This entry seeks the pressure at which WMoSe2S2 (P3m1) has a band gap of 1.687 eV. A deviation of 0.007 eV is accepted. The runs use PBE0@PBE in GPAW. Relaxation of the structures was done separately, with PBE+D3(BJ). Runs are available only at the following settings: 0, 0.5, 1, 1.5 and 2 GPa.

Starting at 0 GPa gives a value of 1.827 eV. The opening run used the extreme setting at one end. Its value lay above the target. The remaining candidates all lie on one side of it. Of these, 0.5 GPa comes next. It yields 1.787 eV. The trend is right but incomplete. The run at 1 GPa, further along, gives 1.750 eV. A straight line through the two latest points reaches the target at roughly 1.85 GPa. The setting 2 GPa comes closest. The run there gives 1.684 eV. The result matches the target of 1.687 eV within the tolerance. The search stops after four runs.